Calculations with LDA in VASP search 13 crystals of two elements for a linear thermal expansion coefficient at 300 K of 4 ×10⁻⁶/K, within 1 ×10⁻⁶/K. One candidate is calculated at a time. The following table shows the shear modulus for each candidate, taken from earlier calculations.

| candidate | shear modulus (GPa) |
|---|---|
| AlRu (CsCl type) | 120 |
| ZnSe (zinc blende) | 31 |
| Pt3Pb (Cu3Au type) | 54 |
| ZnSe (wurtzite) | 30 |
| VMo (CsCl type) | 82 |
| VCr (CsCl type) | 65 |
| BaCl2 (fluorite) | 14 |
| CaTl (CsCl type) | 24 |
| AlCo (CsCl type) | 123 |
| SrCl2 (fluorite) | 17 |
| HfB2 (P6/mmm) | 264 |
| MnFe (P4/mmm) | 171 |
| Li3Sb (Fm-3m) | 30 |

The search was guided by earlier results for crystals of two elements. In these, the linear thermal expansion coefficient at 300 K is mostly smaller where the shear modulus is higher.

CaTl is calculated first. Its linear thermal expansion coefficient at 300 K comes out as 19 ×10⁻⁶/K.

This exceeds the target. MnFe is chosen next, since its shear modulus of 171 GPa is higher. The result is 9 ×10⁻⁶/K.

By a linear estimate, the target lies at a shear modulus of about 244 GPa. The nearest candidate left is HfB2 (264 GPa). It gives 5 ×10⁻⁶/K.

This crystal is the one sought. The search needed three runs in total.